We searched 13 crystals of three elements for an elastic constant C33 of 69.70 GPa (within 6.00 GPa). The elastic constant C33 of each candidate was computed in turn with PET-MAD-S 1.6 in UPET 0.3.1.

Earlier calculations give the mean nearest-neighbour distance for every candidate, as summarised in the following table.

| candidate | structure | mean nearest-neighbour distance (Å) |
|---|---|---|
| SrMgSe2 | R-3m | 2.8771 |
| Si4Ge5C | R3m | 2.2685 |
| Cs4PCl | P-6m2 | 3.5320 |
| Lu2ScGa9 | P-3m1 | 2.8926 |
| NaSrSb | P-62m | 3.2513 |
| Ti2AlCu | I4/mmm | 2.7587 |
| Sr3V2O8 | R-3m | 1.8835 |
| KTiS2 | P-3m1 | 2.6468 |
| NaAuTe | P6_3/mmc | 2.9413 |
| TlAgSe2 | I-42d | 2.6496 |
| K4CdSb2 | R-3m | 3.1870 |
| Ag5Cl4F | I4/mmm | 2.5297 |
| Sr2ZnH6 | I4/mmm | 2.0649 |

Earlier work on crystals of three elements shows that their mean nearest-neighbour distance and elastic constant C33 mostly move in opposite directions: a larger mean nearest-neighbour distance tends to mean a lower elastic constant C33. This informs our choice. We begin with Si4Ge5C, whose elastic constant C33 comes out at 192.46 GPa. Being above the target, this calls for a candidate with a larger mean nearest-neighbour distance. K4CdSb2, at 3.1870 Å, gives 31.61 GPa. The last two results, joined by a straight line, suggest a mean nearest-neighbour distance of about 2.9695 Å. Among the remaining crystals, NaAuTe with 2.9413 Å is closest. Its result is 31.20 GPa. Contrary to the rule of thumb, NaAuTe takes us further from the target. The mean nearest-neighbour distance evidently does not decide everything, and the search goes on. Since the value is too low, the next candidate should have a smaller mean nearest-neighbour distance. We chose TlAgSe2, with 2.6496 Å, and found 55.51 GPa. A linear estimate from the two latest results points to a mean nearest-neighbour distance around 2.4793 Å, and Ag5Cl4F (2.5297 Å) is the nearest candidate still left. It gives 72.80 GPa. The search ends with Ag5Cl4F, which gives 72.80 GPa and so meets the target after five runs.